Which of 10 crystals of two elements has an effective hole mass of 0.094 mₑ, within 0.020 mₑ? This was determined by calculating the effective hole mass of one candidate at a time in Elk with WC. The structures used were not relaxed with the present method but had been relaxed earlier with PBEsol.

For each candidate, minimum direct gap is already known from earlier calculations and is listed here:

| candidate | minimum direct gap (eV) |
|---|---|
| SiSn (zinc blende) | 0.590 |
| SiGe (wurtzite) | 0.396 |
| InP (zinc blende) | 0.519 |
| Li2Se (antifluorite) | 3.261 |
| Li3P (P6_3/mmc) | 2.071 |
| AlAs (zinc blende) | 1.853 |
| TiO2 (fluorite) | 1.826 |
| AgBr (rock salt) | 2.538 |
| BaSe (rock salt) | 2.054 |
| CdSe (zinc blende) | 0.434 |

For crystals of two elements, earlier results show that a larger minimum direct gap mostly goes with a larger effective hole mass. This was used to guide the choice. Starting with Li2Se, a value of 0.564 mₑ is found. To bring the result down, SiSn was tried, having a smaller minimum direct gap of 0.590 eV. It gives 0.081 mₑ. This crystal meets the tolerance and is the one that was looked for.